## BaAgBi (P6_3/mmc): lattice parameter a controlled by pressure

The target is a lattice parameter a of 4.8993 Å for BaAgBi (P6_3/mmc), to within 0.0020 Å. The setting varied is pressure, and each run uses PBEsol in GPAW. Runs exist for 0, 0.5, 1 and 1.5 GPa only.

The first run, at 0 GPa, gives 4.9207 Å.

It is known that pressure usually shortens the lattice parameters. With the current value too high, the next run uses 1 GPa and yields 4.8993 Å. Here the result is close enough to 4.8993 Å to fall within the tolerance, which ends the search.